## Search among crystals that contain phosphorus for a crystal with a prescribed density

We sought which of 12 crystals that contain phosphorus has a density of 2.362 g/cm³, within 0.080 g/cm³, calculating the density one candidate at a time with PBEsol+D3 in SIESTA.

The mean atomic mass of each candidate, which was already known, is listed in the following table.

```
candidate         mean atomic mass (u)
Ga6SbAs2P3 (Cm)                  65.24
MgCdGe2P4 (I-4)                  50.73
Ga3SbP2 (Imm2)                   65.48
AlP (wurtzite)                   28.98
In4As3P (P-43m)                  89.38
CuPN2 (I-42d)                    30.63
GaIn2P3 (I-4m2)                  65.38
In4SbAsP2 (R3m)                  89.74
CsNa2P (Heusler)                 52.47
BaSrCd4P4 (C2/m)                 79.85
GaInSbP (Pm)                     84.32
AlIn4SbP4 (Cm)                   73.19
```

Among crystals that contain phosphorus, a higher mean atomic mass has mostly gone with a higher density in earlier results, and the choice of candidates is guided by this.

We began with MgCdGe2P4, whose density comes out as 3.841 g/cm³.

With the result above the target, we turned to AlP, whose mean atomic mass of 28.98 u is lower, and found 2.351 g/cm³.

Since this lies within the tolerance, this crystal is the one that was looked for, and two runs were needed in all.